**Finding a crystal with a chosen maximum zone-centre phonon frequency without LO shift among crystals of space group P6_3/mmc**

Using PBEsol in VASP, we work through 9 crystals of space group P6_3/mmc, one at a time, in search of a maximum zone-centre phonon frequency without LO shift of 417 cm⁻¹ within 20 cm⁻¹. Earlier calculations give the volume per atom of each candidate, as the following table lists.

| candidate | volume per atom (Å³) |
|---|---|
| MoN | 9.8 |
| Ti2Sn | 17.7 |
| CaAuSb | 24.8 |
| HfRe2 | 16.8 |
| Nb2SiS | 15.8 |
| CaTe | 38.6 |
| KMgBO3 | 11.0 |
| ScInS3 | 22.7 |
| KZnP | 23.7 |

Earlier results establish a rule that holds for crystals of space group P6_3/mmc: as the volume per atom rises, the maximum zone-centre phonon frequency without LO shift mostly falls. This rule steers the search.

1. The first candidate is MoN, and its maximum zone-centre phonon frequency without LO shift comes out as 614 cm⁻¹.
2. We continue with Nb2SiS, whose volume per atom is larger at 15.8 Å³, because the last result is too high. This yields 400 cm⁻¹.

The result matches the target within the tolerance, which identifies this crystal as the one sought.